The question is which share of Ge replaced by Sn brings the Young's modulus of SiGe3O8 (C2/m) to 399 GPa, within 5 GPa. It is answered with rigid-ion Morse in LAMMPS. The data set covers 0, 33.3, 66.7 and 100 % and no other settings.

At 66.7 %, the first run gives 335 GPa.
Too low. A single run gives no direction, so we try 100 %. The result is 307 GPa.
Wrong direction. A run at 33.3 %, on the other side, gives 367 GPa.
The last step went the right way but not far enough. The next run is at 0 %, further on. It gives 401 GPa.
That is within the tolerance. In total the search took four runs.
Interpolating between the runs gives about 2.0 % for exactly 399 GPa.